Find, among 9 crystals that contain tin, one with a band gap of 3.28 eV within 0.10 eV. Each candidate is calculated in turn with PBE in CP2K 2026.2. The structures had been relaxed beforehand with a different method, LDA.

Known beforehand is the mean atomic mass of every candidate:

```
candidate             mean atomic mass (u)
Ba2Sr4SnPbO2 (P-4m2)                  98.3
AuSn (NiAs type)                     157.8
ZrSnPb2S2O4 (I4/m)                    75.2
Si3SnO8 (P3m1)                        27.6
Si2SnO6 (C222)                        30.1
Ti3SnO8 (C2/m)                        32.5
HfSnO4 (Cmmm)                         60.2
Ba2TiSnO6 (Fm-3m)                     53.7
Ni3Sn2Sb2 (Cm)                        93.9
```

Use the trend found earlier for crystals that contain tin: a higher mean atomic mass mostly means a smaller band gap. The search begins with Ba2Sr4SnPbO2, giving 0.00 eV. This is too low, so a crystal with a lower mean atomic mass comes next: Si3SnO8, with a mean atomic mass of 27.6 u. It gives 3.26 eV. The search ends here: this crystal is the one sought, after two runs.